Tuning the uniaxial stress of NbIr6W (P-6m2) by strain along [0001] under uniaxial stress

Question: at which strain along [0001] under uniaxial stress does the uniaxial stress of NbIr6W (P-6m2) come to −13.0 GPa, within 1.0 GPa? I answer it with PBEsol calculations in GPAW. My choice is limited to -2, -1, +1 and +2 %.

At −1 % the result is −6.3 GPa. I need to correct a value that is too high. Given that more stretching needs more tensile stress, the setting to try is −2 %. It yields −13.0 GPa. That meets the target of −13.0 GPa, and I end the search.